The target is a lattice parameter c of 19.4519 Å for Al2AsP (R3m), with a tolerance of 0.0010 Å. The setting varied is the share of Al replaced by Ga. Each run uses PBE in the unnamed code. Calculations are available only at 0, 25, 50, 75 and 100 %.

The starting point is 0 %. There the value is 19.4319 Å. A value that is too low came from the first run. That run used a setting at the end of the range. The remaining candidates all lie on one side. 25 % comes next. The result is 19.4344 Å. The value moved toward the target but did not reach it. A run further on, at 50 %, gives 19.4383 Å.

Further in the same direction lies 75 %. The run there gives 19.4440 Å. The direction is right, the step too short. The next setting is 100 %. It yields 19.4513 Å. This is within the tolerance. The search ends here.